The mean nearest-neighbour distance of LaYO3 (P3m1) depends on the strain along [11-20] under uniaxial stress. Using PBEsol in CP2K 2026.2, we search for the setting that brings it to 2.311 Å, within 0.001 Å. Each run must use one of the following settings: 0, +1, +2 and +3 %.

We begin at 0 % and obtain 2.315 Å. An initial value above the target, obtained at the limit of the range, left settings on only one side to try. Next was +2 %: 2.306 Å. A straight line through the last two runs reaches the target at about +0.9 %. The nearest available setting is +1 %, which gives 2.311 Å. The result falls within the tolerance, and the search stops after three runs.